Using the unnamed code with PBEsol, we calculate the minimum direct gap of one candidate at a time until one of the 13 crystals of two elements comes within 0.20 eV of 6.26 eV. We do know one thing in advance: the mean atomic mass of each candidate, listed below.

| candidate | structure | mean atomic mass (u) |
|---|---|---|
| ZrO2 | C2/m | 41.07 |
| Sr3P2 | P-3m1 | 64.96 |
| LiCl | rock salt | 21.20 |
| ZnTe | zinc blende | 96.49 |
| SiC4 | R-3m | 15.23 |
| Nb2O5 | Pbam | 37.97 |
| RuS2 | Pa-3 | 55.06 |
| CO2 | P3_221 | 14.67 |
| CdS | zinc blende | 72.23 |
| TiO2 | C2/c | 26.62 |
| MgO | R-3m | 20.15 |
| CaF2 | fluorite | 26.02 |
| Co3O4 | Fd-3m | 34.40 |

Earlier results for crystals of two elements show that those with a higher mean atomic mass mostly have a smaller minimum direct gap. We use this to guide the choice.

The search starts at MgO, and the minimum direct gap we obtain is 4.02 eV.

The result is below the target, so the next candidate should have a lower mean atomic mass. We take CO2, whose mean atomic mass is 14.67 u, and get 6.33 eV.

This crystal meets the target of 6.26 eV within the tolerance, so it is the one we were looking for. The search took two runs.